# Finding the biaxial strain in the (100) plane that gives Al2Ga2SnO8 (C2/m) a desired volume per atom

To find out which biaxial strain in the (100) plane gives Al2Ga2SnO8 (C2/m) a volume per atom of 11.78 Å³, within 0.02 Å³, we carry out a series of PET-OMat-S calculations in UPET. Calculations are available only at the following settings: -1, 0, +1 and +2 %.

Starting at 0 %, the result is 11.57 Å³.

The value so far is too low. Since stretching a crystal usually gives it more volume, the next setting to try is +2 %, which gives 11.78 Å³.

The result lies within the tolerance of the target value, so no further runs are needed.